# Searching crystals that contain tungsten for a target Fermi velocity

Which of 11 crystals that contain tungsten has a Fermi velocity of 3.8 ×10⁵ m/s, within 0.1 ×10⁵ m/s? We calculate the Fermi velocity one candidate at a time with PBEsol in GPAW. Structural relaxation was done separately, with r2SCAN.

The table below lists the mean atomic mass of each candidate, which is already known.

```
candidate    structure  mean atomic mass (u)
WP         zinc blende                   107
RuW3              P2/m                   163
TiWSiC             R3m                    68
CuIrWMo           Pmm2                   134
WP           NiAs type                   107
TaWMo2            P2/m                   139
TaPtIrW           Pmm2                   188
NbWSiC            Pmm2                    79
VWSiC             Pmm2                    69
TiRu2W          P4/mmm                   108
WP           rock salt                   107
```

The choice is guided by earlier results for crystals that contain tungsten: where the mean atomic mass is higher, the Fermi velocity is mostly higher as well. We start with WP (rock salt), which gives 5.5 ×10⁵ m/s. The value lies above the target. Next is TiWSiC, whose mean atomic mass of 68 u is lower, and it gives 3.8 ×10⁵ m/s. The search is therefore over: this crystal meets 3.8 ×10⁵ m/s.